The task is to find the biaxial strain in the (001) plane at which the density of TiTaRu2 (P4/mmm) reaches 12.082 g/cm³, to within 0.008 g/cm³. Calculations with PBEsol in VASP are used to answer it. For this study, calculations are possible at -1, -0.5, 0, +0.5 and +1 % and at no other setting.

A first calculation at 0 % yields 12.111 g/cm³. The value so far is too high. Since stretching a crystal usually lowers its density, the next setting is +0.5 %, on the side this indicates. It gives 12.079 g/cm³.

That lies within tolerance, and no further runs are needed. By interpolation between the runs, the value would be exactly 12.082 g/cm³ at roughly +0.453 %.